Finding the biaxial strain in the (0001) plane that gives In4Sb2PN (R3m) a prescribed mean nearest-neighbour distance

Calculations with LDA in SIESTA 5.4.2 are used to determine the biaxial strain in the (0001) plane at which the mean nearest-neighbour distance of In4Sb2PN (R3m) equals 2.505 Å, within 0.002 Å. It is assumed that runs are possible at -3, -1.5, 0, +1.5 and +3 % and at no other settings.

A starting value of 2.488 Å is obtained at 0 %. It is known that stretching a crystal usually moves its atoms apart. With the current value too low, the setting is therefore moved to +1.5 %, and 2.496 Å is obtained. Drawing a straight line through the two most recent results places the target at about +3.2 %. The calculation is carried out at +3 %, the setting closest to this, giving 2.505 Å. The required value, 2.505 Å, is reproduced within the tolerance, and the search is concluded.